The question was which of 12 crystals of four elements had a longitudinal speed of sound of 6.4 km/s, within 0.1 km/s. It was answered by MACE-MPA-0 calculations in MACE, one candidate after another. Values of the volume per atom were available from earlier calculations for all candidates. They are collected in the table below.

| candidate | structure | volume per atom (Å³) |
|---|---|---|
| Ta2WMoN4 | Pmm2 | 10.380 |
| CdSnH2O4 | Pm | 10.599 |
| Ca2TiTaO6 | Fm-3m | 12.435 |
| TiIr3Ru3Mo | P4mm | 14.558 |
| TaNb2CoRu8 | Cm | 14.730 |
| Ca3Ti2SnO9 | Amm2 | 15.358 |
| TaInSi2O8 | I-4m2 | 10.979 |
| KYSn2O6 | Fm-3m | 13.474 |
| CaCdAsI | Pmm2 | 38.440 |
| Al2GaBSb4 | Pmm2 | 26.750 |
| Co2Cu3AgSn2 | Amm2 | 14.592 |
| ZnAg2SnS4 | I-42m | 23.634 |

For crystals of four elements, earlier results indicated that the longitudinal speed of sound is mostly lower where the volume per atom is larger. This was used to pick candidates.

The first candidate was Ca2TiTaO6, with a longitudinal speed of sound of 7.2 km/s. The result was above the target, and the next candidate was chosen with a larger volume per atom. This was Ca3Ti2SnO9 (15.358 Å³), which gave 6.4 km/s. This was the crystal that had been looked for, and the search ended after two runs.